Which of the crystals of space group R-3m that contain oxygen has the wanted elastic constant C33

Which of 10 crystals of space group R-3m that contain oxygen gives an elastic constant C33 of 317.93 GPa? We accept results within 10.00 GPa. Calculations use rigid-ion Morse in LAMMPS, one candidate at a time. We already have mean nearest-neighbour distances for all candidates from earlier calculations. They are listed below.

| candidate | mean nearest-neighbour distance (Å) |
|---|---|
| MgCoO2 | 2.1204 |
| Mg3ZnGe2O8 | 1.8401 |
| Mg2Sc3AlO8 | 2.0008 |
| AlCuO2 | 1.8586 |
| Ca3Zn2O5 | 2.2428 |
| NiO | 2.0948 |
| SrMgO2 | 2.2924 |
| Mg3Zn2O5 | 2.1014 |
| CuScO2 | 1.9179 |
| Mg4MnO5 | 2.1344 |

Among crystals of space group R-3m that contain oxygen, a larger mean nearest-neighbour distance mostly goes with a lower elastic constant C33. This comes from earlier results. It helps us pick the next candidate.

First up is SrMgO2, with an elastic constant C33 of 211.08 GPa. Since the value is too low, we look for a smaller mean nearest-neighbour distance. Mg4MnO5 has 2.1344 Å. It gives 291.35 GPa. A straight line through the last two points hits the target near a mean nearest-neighbour distance of 2.0821 Å. The best remaining match is NiO, at 2.0948 Å. Its result is 349.02 GPa. A straight line through the last two results puts the target at a mean nearest-neighbour distance of about 2.1161 Å. Of the remaining candidates, MgCoO2 comes nearest (2.1204 Å). It gives 304.70 GPa. Too low. We move to a smaller mean nearest-neighbour distance and try Mg3Zn2O5 (2.1014 Å). The result is 326.46 GPa. With 326.46 GPa, Mg3Zn2O5 is close enough to 317.93 GPa. We stop here after five runs.